### Searching crystals of four elements for the desired maximum zone-centre phonon frequency without LO shift

Among 10 crystals of four elements, the one with a maximum zone-centre phonon frequency without LO shift of 279.36 cm⁻¹, within 20.00 cm⁻¹, was sought by calculating one candidate after another with SevenNet-0 in SevenNet 0.13.0.

Known from earlier work, the volume per atom of each candidate appears in the table below.

| candidate | volume per atom (Å³) |
|---|---|
| BaHfGa2O6 (I-42m) | 11.952 |
| SrHf2PbO6 (Fm-3m) | 14.277 |
| AlGa3In2N6 (P3m1) | 12.935 |
| Ga6Sb2AsP3 (Pm) | 23.780 |
| Mg2SiGeN4 (Pc) | 11.434 |
| La2PtSnO6 (R-3) | 13.939 |
| AlGa2InSb4 (Pmm2) | 31.702 |
| La2Y2N3F3 (Pm) | 17.376 |
| Ba2TaRuO6 (Fm-3m) | 13.831 |
| Zn3HgSe2S2 (P3m1) | 23.602 |

Earlier results for crystals of four elements show that those with a larger volume per atom mostly have a lower maximum zone-centre phonon frequency without LO shift, and this guided the choice of candidates.

For BaHfGa2O6, the first candidate, the calculated maximum zone-centre phonon frequency without LO shift is 654.42 cm⁻¹.

Being too high, the result leads to Zn3HgSe2S2, a candidate with a larger volume per atom of 23.602 Å³. Its calculation gives 292.06 cm⁻¹.

This is the crystal the search was looking for, so no further candidates were examined.